## A search among crystals that contain magnesium for a wanted value of effective electron mass

Among 13 crystals that contain magnesium, I looked for one with an effective electron mass of 0.299 mₑ (within 0.020 mₑ), calculating candidates one by one with LDA in Quantum ESPRESSO 7.5. The crystal structures had been relaxed with PBEsol before these calculations.

The band gap of each candidate is known from earlier calculations and is listed below.

| candidate | structure | band gap (eV) |
|---|---|---|
| MgZrAl2O6 | P4/mmm | 1.94 |
| Mg4H7F | Amm2 | 3.62 |
| MgSnO3 | R-3 | 2.69 |
| MgTe | wurtzite | 2.27 |
| MgBe2N2 | P-3m1 | 4.07 |
| MgGa2O4 | spinel | 3.29 |
| MgZnCd2Se2S2 | P3m1 | 1.18 |
| MgHgS2 | P-4m2 | 0.94 |
| MgZn6HgS8 | P3m1 | 0.96 |
| Mg2SeS | P-4m2 | 2.60 |
| Mg2GeO4 | spinel | 3.23 |
| MgZnTl2H6 | Fm-3m | 0.62 |
| MgZn2Cd3Te6 | P31m | 0.91 |

Earlier results for crystals that contain magnesium show that those with a larger band gap mostly also have a larger effective electron mass, and this is used to guide the choice of candidates. For the first candidate, Mg2SeS, the effective electron mass comes out as 0.223 mₑ. Too low, so Mg2GeO4 was next, as its band gap of 3.23 eV is larger. The result was 0.327 mₑ. That is too high, so the next candidate should have a smaller band gap: MgSnO3, at 2.69 eV. It gave 0.289 mₑ. This crystal is therefore the one that was sought.